## CsGaO2 (Fd-3m): pressure required for a target volume per atom

The question is at which pressure the volume per atom of CsGaO2 (Fd-3m) reaches 17.39 Å³, within 0.10 Å³. Calculations with LDA in GPAW answer it. Calculations are available only at 0, 5, 10 and 15 GPa.

At 15 GPa, the first run yields 16.90 Å³. Since pressure lowers the volume per atom and the present value is too low, 5 GPa is the natural next setting. It yields 18.09 Å³. A linear estimate from the last two runs puts the target near 10.9 GPa. The closest setting available is 10 GPa, which gives 17.44 Å³. This falls within the tolerance, which concludes the search.